Among 9 films with (11-20) faces, we look for one whose ionisation energy comes to 6.01 eV, allowing 0.06 eV either way. We calculate the ionisation energy with PW91 in SIESTA 5.4.2, one crystal at a time. Before these calculations, the crystal structures had been relaxed with PBE. The following table gives one value per candidate: its band gap, as found in earlier calculations.

```
candidate          crystal structure             film  band gap (eV)
Cd5Te2Se2S(11-20)                R3m            4.5 Å            2.2
Si5Ge(11-20)                    P3m1  5.9 Å, H-capped            1.5
GaInP2(11-20)                    R3m            6.1 Å            0.6
Sn4PbTe2S3(11-20)                R3m            6.5 Å            0.6
LiO(11-20)                  P6_3/mmc            4.7 Å            1.8
Zn5SeS4(11-20)                   R3m            5.8 Å            2.6
Si2GeC(11-20)                    R3m            3.6 Å            0.8
Sc3AlN4(11-20)                  R-3m            7.8 Å            0.2
MgZn2SeS2(11-20)                P3m1            5.9 Å            2.7
```

Earlier calculations on films with (11-20) faces show a trend that guides our choice: crystals of this kind with a larger band gap mostly have a higher ionisation energy.

To begin, we calculate Cd5Te2Se2S(11-20) and obtain an ionisation energy of 5.74 eV. Too low. So the next pick has a larger band gap. Zn5SeS4(11-20), with 2.6 eV, gives 6.05 eV. That is within the tolerance, which means we have found the crystal we wanted.